The density of TiMnO3 (R3c) is to be brought to 4.820 g/cm³, within 0.010 g/cm³, by choosing the pressure. Each run is an r2SCAN calculation in VASP. Restrict the search to 0, 2.5, 5, 7.5 and 10 GPa, since these are the only settings at which runs can be carried out.

A first calculation at 0 GPa yields 4.690 g/cm³. The current result is too low. Given that pressure raises the density, 2.5 GPa is the sensible next choice, and it yields 4.754 g/cm³.

A straight line through the last two runs reaches the target at about 5.1 GPa. The nearest available setting is 5 GPa, which gives 4.816 g/cm³. This falls within the tolerance, which ends the search.